Target: a maximum atomic spin moment of 2.880 μB for Mn3Pt (P-4m2), within 0.020 μB. To get there, the biaxial strain in the (100) plane is changed and each run is calculated in GPAW with PBEsol. Runs can be done only at 0, +1.5, +3 and +4.5 %.

First run at 0 %: 2.437 μB. With the first run at the end of the range and the result too low, the search can only go one way. +3 % comes next and gives 2.753 μB. Drawing a straight line through the two latest results points to roughly +4.2 %. At +4.5 %, the nearest setting, the value is 2.872 μB. This meets the target of 2.880 μB. Search ends.